We sought the share of In replaced by Ga at which the band gap of Al2In3Sb5 (Imm2) reached 0.532 eV to within 0.002 eV, using r2SCAN calculations in VASP. Structural relaxation had been done separately, with PBE. Only the settings 0, 33.3, 66.7 and 100 % were accessible to the calculations.

Starting at 33.3 %, we obtained 0.538 eV. As the value was too high and the direction unclear, we made a second run at 100 %. The result was 0.697 eV. The direction was wrong, so we turned to 0 % on the opposite side. This gave 0.527 eV. Between the neighbouring settings 0 % and 33.3 % the result passed the target of 0.532 eV, but both values were outside the tolerance. We therefore recorded 0 %, whose value of 0.527 eV was closest, and noted that a straight line between the two results reached the target at about 15 %.